## Finding the strain along [001] under uniaxial stress that gives Cs2PtCl6 (Fm-3m) a chosen volume per atom

I tried to determine the strain along [001] under uniaxial stress at which Cs2PtCl6 (Fm-3m) reaches a volume per atom of 32.364 Å³, allowing a deviation of 0.020 Å³. All runs were done with PBE in SIESTA. The settings available to me were -1.5, -0.75, 0, +0.75 and +1.5 %, and no others.

I started at -1.5 % and got 32.276 Å³.
Because stretching a crystal usually gives it more volume, and my value was too low, I tried 0 % next and obtained 32.454 Å³.
The straight line through the two most recent points meets the target at about -0.76 %, so I chose -0.75 % as the nearest possible setting. This gave 32.368 Å³.
Since this lies within the tolerance, I took it as the final result and stopped.